For Si7Sn (Pm), we look for the biaxial strain in the (100) plane that brings the mean nearest-neighbour distance to 2.399 Å, within 0.001 Å. Each run uses PBE in the unnamed plane-wave code. The runs are limited to -0.75, 0, +0.75 and +1.5 %, and nothing in between.

Our first try is at 0 %, and it comes out at 2.391 Å.

Right now we are too low. Here the physics helps: stretching a crystal usually moves its atoms apart. That points us to +1.5 %, which gives 2.407 Å.

A straight line through our last two results says about +0.75 %. We pick +0.75 %, the setting nearest to it, and get 2.399 Å.

That is within the tolerance, so we stop here after three runs.

This table collects the runs described above, in the order we did them.

| strain (%) | mean nearest-neighbour distance (Å) |
|---|---|
| 0 | 2.391 |
| 1.5 | 2.407 |
| 0.75 | 2.399 |